The band gap of Zn2SiGeN4 (Pc) as a function of biaxial strain in the (100) plane, with a search for a target value

I look for the biaxial strain in the (100) plane at which the band gap of Zn2SiGeN4 (Pc) comes to 3.84 eV, within 0.01 eV, using HSE06@PBE in GPAW. The geometries used here had been relaxed with PBE in advance. Only the settings -0.5, 0, +0.5 and +1 % can be calculated here.

At 0 %, the first result is 3.87 eV.

As the value is too high and one run leaves the direction open, my second run is at -0.5 %, with 3.90 eV.

Drawing a straight line through the last two results, I expect the target at about +0.50 %. At +0.5 %, the nearest setting, I get 3.84 eV.

This is within the tolerance, so I stopped after three runs.